## Lattice parameter a among crystals of space group Pmmm that contain silicon

Exercise: which of 11 crystals of space group Pmmm that contain silicon has a lattice parameter a of 3.835 Å, within 0.040 Å? The lattice parameter a is calculated one candidate at a time with SevenNet-l3i5 in SevenNet. The candidates and their known mean atomic masses:

\begin{tabular}{lr}
\hline
candidate & mean atomic mass (u) \\
\hline
SiGeSn2O8 & 39 \\
WSi2PbO8 & 48 \\
Co3NiSi8 & 38 \\
ZrSi2PbO8 & 40 \\
SiGe2SnO8 & 35 \\
Zr2SiGeO8 & 34 \\
Si3GeO8 & 24 \\
Ni3Pd3Si2 & 69 \\
Pd2Pt2SiGe & 117 \\
Cu3Pd3Si2 & 71 \\
HfSiSn2O8 & 48 \\
\hline
\end{tabular}

In earlier results for crystals of space group Pmmm that contain silicon, crystals with a higher mean atomic mass mostly have a larger lattice parameter a. This rule, which applies to crystals of space group Pmmm that contain silicon, directs the search.

The first run concerns Zr2SiGeO8 and gives 3.035 Å. The result falls short of the target. We therefore choose Cu3Pd3Si2, whose mean atomic mass is higher (71 u), and obtain 3.464 Å. The result is below target, so a higher mean atomic mass is called for. Pd2Pt2SiGe has 117 u and comes out at 4.012 Å. Result: no crystal found. The target was 3.835 Å, and by the guiding rule the mean atomic mass of a suitable crystal should lie between 71 u and 117 u. None of the candidates not yet tried has mean atomic mass in this interval. The nearest value obtained was 4.012 Å, for Pd2Pt2SiGe.